The question was which of 14 crystals that contain tin has a band gap of 1.3 eV, within 0.1 eV. The band gap had to be calculated with LDA in VASP 6.6.1 for one candidate at a time.

For each candidate, the volume per atom has been calculated previously and is given in the following table.

| candidate | structure | volume per atom (Å³) |
|---|---|---|
| Ti2SnPb3O9 | Pmm2 | 12.55 |
| CaSnO3 | P4mm | 12.94 |
| Ba4TiSnO8 | C2/m | 15.36 |
| SrTi2SnO6 | Fm-3m | 11.56 |
| Sr4Ti2NbSnO12 | I4/mmm | 12.25 |
| SnO2 | P4_2/mnm | 11.93 |
| LiAuSn2 | P-3m1 | 21.08 |
| TiSnO4 | I4_1md | 11.10 |
| Ti4CdSnC2 | P-6m2 | 14.19 |
| PtSnSe4 | P-3m1 | 21.84 |
| Be2SiSnN4 | I-4 | 9.40 |
| BaSr2Sn3O9 | P-3m1 | 13.27 |
| Pd8Ge4Sn3Pb | Cm | 17.20 |
| NiAu2Sn | F-43m | 16.12 |

In earlier results for crystals that contain tin, the volumes per atom and band gaps mostly move in opposite directions, a larger volume per atom going with a smaller band gap. I used this when choosing among the candidates.

1. I began with Ti4CdSnC2, whose band gap came out as 0.0 eV.
2. This value is too low. A smaller volume per atom was called for, so I chose Be2SiSnN4, at 9.40 Å³, which gave 3.0 eV.
3. From a linear estimate through the last two results, a volume per atom of about 12.11 Å³ would be needed. The nearest candidate left was Sr4Ti2NbSnO12, at 12.25 Å³, giving 0.0 eV.
4. Joining the last two results by a straight line suggests a volume per atom of about 11.02 Å³. I took TiSnO4 (11.10 Å³), the nearest of those left, and obtained 1.6 eV.
5. The last two results, taken on a straight line, point to a volume per atom of about 11.32 Å³. With 11.56 Å³, SrTi2SnO6 comes nearest of the remaining candidates, and its result was 1.3 eV.

The search can stop here, as this crystal matches the target value, 1.3 eV.